This study addressed the share of Ni replaced by Pd required for a volume per atom of 8.014 Å³ in FeNiB2 (Pmn2_1), within 0.060 Å³. The volume per atom was calculated with revPBE using the unnamed plane-wave code. Only the settings 0, 25, 75 and 100 % were available for the calculations.

At 75 %, the initial run resulted in 8.950 Å³.

The result exceeded the target. Since one run could not indicate the direction, a further run followed at 25 %, which gave 8.342 Å³.

Since the last change was in the correct direction but too small, we continued to 0 % and obtained 8.022 Å³.

The target of 8.014 Å³ was thus met within the tolerance, and no further runs were made.

All runs described above are listed below in the order in which they were carried out.

```
share replaced (%)  volume per atom (Å³)
75                                 8.950
25                                 8.342
0                                  8.022
```